We seek the pressure at which the density of MgS (rock salt) comes to 2.67 g/cm³, within 0.01 g/cm³. Each run is a calculation with PBE in the unnamed code. Runs are possible at -2, -1, 0, 0.3, 0.7, 1.5, 3, 5, 7.5 and 10 GPa and at no other setting.

At 0.7 GPa, the calculation yields 2.64 g/cm³. At this stage the value is too low. Because pressure raises the density, the search moves to 10 GPa. The result is 2.92 g/cm³.

By a linear estimate, the target lies at about 1.70 GPa. The closest setting we can use is 1.5 GPa, which gives 2.67 g/cm³. The tolerance is satisfied. The search therefore ends.